The biaxial strain in the (001) plane required for a chosen strain normal to the plane in W2MoSi3Ge3 (I4mm)

We wish to determine the biaxial strain in the (001) plane for which W2MoSi3Ge3 (I4mm) has a strain normal to the plane of −0.8 %, allowing a tolerance of 0.1 %. Each trial is a calculation with revTPSS, carried out in VASP. Only the settings -2, -1, +1 and +2 % may be used for runs. Intermediate values are not accessible.

The calculation at −2 %, our starting point, gives 1.0 %. Because a crystal that is stretched in a plane usually gets thinner across it, a result that is too high tells us on which side of the current setting to look. The next run uses +1 % and yields −0.4 %.

Drawing a straight line through the two most recent points, we expect the target at roughly +1.9 %. The closest setting we can use is +2 %. It gives −0.8 %. The result therefore meets the target within the tolerance. In total, three runs were needed.